This search looks among 9 crystals of three elements for one whose Debye temperature is 659 K within 20 K, calculating candidates one by one with PET-MAD-S 1.6 in UPET.

For each candidate, the mean nearest-neighbour distance has already been calculated, and these values are collected in the following table.

| candidate | structure | mean nearest-neighbour distance (Å) |
|---|---|---|
| Ga3SbAs2 | I-4m2 | 2.5044 |
| Ge4Te3S | Pm-3m | 2.9293 |
| Ga5GePb2 | P3m1 | 2.6287 |
| AlGa4P5 | Imm2 | 2.3598 |
| La3YC | Pm-3m | 2.8869 |
| Cu2AgPt | I4/mmm | 2.6522 |
| Mg10Al3Sn | Cm | 2.8714 |
| Pd3PtGe4 | Pm | 2.4933 |
| Sc5InN6 | C2/m | 2.2272 |

The choice of candidates was guided by earlier results for crystals of three elements, in which a larger mean nearest-neighbour distance mostly came with a lower Debye temperature.

We begin with La3YC, which gives 193 K.

The result is below the target, so Sc5InN6, with a smaller mean nearest-neighbour distance of 2.2272 Å, is calculated next and gives 776 K.

Following a linear estimate of about 2.3596 Å for the mean nearest-neighbour distance, we choose AlGa4P5, the closest remaining candidate at 2.3598 Å, and obtain 436 K.

The guiding rule, applied to the results gathered so far, narrows the mean nearest-neighbour distance of the wanted crystal to the range from 2.2272 Å to 2.3598 Å. None of the candidates left to try falls within it, so the screening stops short of its aim, the nearest value being the 776 K found for Sc5InN6.